The aim here is to find the pressure at which Mg2C3 (Pnnm) attains a lattice parameter b of 6.23 Å, to within 0.02 Å. The answer comes from calculations with r2SCAN, run in VASP. Calculations are available only at the following settings: 0, 3, 6 and 12 GPa.

Starting at 0 GPa gives a value of 6.39 Å. It is well established that pressure usually shortens the lattice parameters. As the current result was too high, the setting 3 GPa was the sensible next choice, and it returned 6.32 Å. A straight line through the last two runs reaches the target at about 6.9 GPa. The nearest available setting is 6 GPa, which gives 6.27 Å. The last step went the right way but not far enough, so the next run is at 12 GPa, further on. It gives 6.17 Å. No setting met the target. The results at 6 GPa and 12 GPa, which are neighbouring settings, bracket 6.23 Å, yet neither lies within the tolerance. The closer of the two is 6 GPa, at 6.27 Å, and a straight-line interpolation between them reaches the target near 8.4 GPa.

The table below lists every run described above, in the order in which the runs were carried out.

```
pressure (GPa),b (Å)
0,6.39
3,6.32
6,6.27
12,6.17
```